The aim is to find, among 11 crystals that contain aluminium, one with a minimum direct gap of 3.694 eV, within 0.100 eV. Candidates are calculated one by one with vdW-DF-cx in SIESTA. Structures come from a prior relaxation with r2SCAN.

The candidates and their known mean atomic masses:

| candidate | mean atomic mass (u) |
|---|---|
| Sc4AlN5 (Immm) | 27.68 |
| LuSc2AlO6 (P-6m2) | 38.79 |
| LuAl2CNO (R-3m) | 45.16 |
| Al5AsP4 (Imm2) | 33.37 |
| Zr2AlAgO6 (Pmm2) | 41.33 |
| ScAl2In2N5 (I-4m2) | 39.86 |
| Sc2AlBiO6 (P-6m2) | 42.19 |
| Al2GaInSbP3 (P1) | 56.65 |
| GaAl3N4 (Pm) | 25.84 |
| Al3InN4 (Cm) | 31.47 |
| Al2GaIn2N5 (I-4m2) | 42.34 |

Within crystals that contain aluminium, earlier results indicate that the minimum direct gap is mostly smaller where the mean atomic mass is higher. This guides which candidate comes next. The first candidate is Al2GaInSbP3, with a minimum direct gap of 0.722 eV. A lower mean atomic mass should raise the result, so Al3InN4 (31.47 u) follows and gives 2.402 eV. The value falls short of the target, which points to a lower mean atomic mass. GaAl3N4, with 25.84 u, gives 3.676 eV. With this result, the crystal sought is found after three runs.